Among 11 titanium vacancies in crystals that contain silicon, one was sought whose defect formation energy came to 4.11 eV, to within 0.30 eV. The candidates were calculated one by one with PBE, using VASP 6.6.1.

Previous calculations supplied the maximum shift of a host atom of all candidates, which are set out in the following table.

| candidate | crystal structure | defect | max. shift of a host atom (Å) |
|---|---|---|---|
| Ti6Si2B | P-62m | Ti vacancy (11-fold site), cell of 26 atoms | 0.195 |
| Ti3TaSi2Ge2 | Pmmm | Ti vacancy (site 1 of 3), cell of 31 atoms | 0.127 |
| TiNbSi4 | F222 | Ti vacancy, cell of 35 atoms | 0.139 |
| TiSi2 | Fddd | Ti vacancy, cell of 35 atoms | 0.132 |
| HfTi2Si3C6 | P31m | Ti vacancy, cell of 35 atoms | 0.258 |
| Ti5SiN8 | I-4 | Ti vacancy (site 1 of 2), cell of 27 atoms | 0.147 |
| Ti2NiPtSi2 | Pmc2_1 | Ti vacancy (next to 4 Ni, 2 Pt, 5 Si and 4 Ti), cell of 23 atoms | 0.157 |
| TiSiO4 | F-43m | Ti vacancy, cell of 23 atoms | 0.759 |
| ZrTi3Si8 | C222 | Ti vacancy (site 1 of 2), cell of 23 atoms | 0.144 |
| TiTaSi4 | F222 | Ti vacancy, cell of 35 atoms | 0.142 |
| ZrTiSi2 | Pmn2_1 | Ti vacancy, cell of 31 atoms | 0.122 |

In choosing among the candidates, use was made of earlier results for titanium vacancies in crystals that contain silicon: those with a larger maximum shift of a host atom had mostly shown a higher defect formation energy.

The first crystal calculated was the Ti vacancy in Ti5SiN8. Its defect formation energy came out at 10.39 eV. Since the result was too high, the search moved to the Ti vacancy in ZrTiSi2, a crystal with a smaller maximum shift of a host atom of 0.122 Å. Its value was 3.15 eV. The result fell short of the target, and a candidate with a larger maximum shift of a host atom was chosen, the Ti vacancy in ZrTi3Si8 at 0.144 Å. This gave 3.97 eV. This crystal was therefore the one sought, and the search ended after three runs.